### Selecting from crystals with the wurtzite structure by lattice parameter a

Find which of 13 crystals with the wurtzite structure has a lattice parameter a within 0.0400 Å of 4.4497 Å. Each candidate is calculated in turn, using MACE-MPA-0 in MACE.

The candidates are listed below with their mean atomic mass, which is known beforehand.

| candidate | mean atomic mass (u) |
|---|---|
| CuBr | 71.7 |
| GeC | 42.3 |
| GeSn | 95.7 |
| CuI | 95.2 |
| AgTe | 117.7 |
| LiI | 66.9 |
| GaSb | 95.7 |
| ZrC | 51.6 |
| AlSb | 74.4 |
| InSb | 118.3 |
| InP | 72.9 |
| HgSe | 139.8 |
| CdO | 64.2 |

Among crystals with the wurtzite structure, a higher mean atomic mass has mostly gone with a larger lattice parameter a in earlier results, and we use this to choose.

The calculation for GaSb, taken first, gives 4.3862 Å. The value is too low. Moving to a higher mean atomic mass, AgTe (117.7 u) gives 4.4121 Å. That is close enough to the target, so this crystal is the answer.